**Finding the biaxial strain in the (0001) plane that gives LaYAl2O6 (R32) a target volume per atom**

The task was to determine at which biaxial strain in the (0001) plane LaYAl2O6 (R32) has a volume per atom of 10.98 Å³ to within 0.02 Å³. I answered it with MACE-MPA-0 runs in MACE 0.3.16. In this setup, runs are possible only at -1, -0.5, 0, +0.5 and +1 %.

The first run, at 0 %, gave 10.82 Å³. So far the result is too low. It is known that stretching a crystal usually gives it more volume. On that basis I continued with +0.5 %, which gave 10.90 Å³. From a straight line through the last two runs I expected the target near +1.00 %. The run at +1 %, the nearest setting, gave 10.98 Å³. The result lies within the tolerance of the target, so no further runs are needed.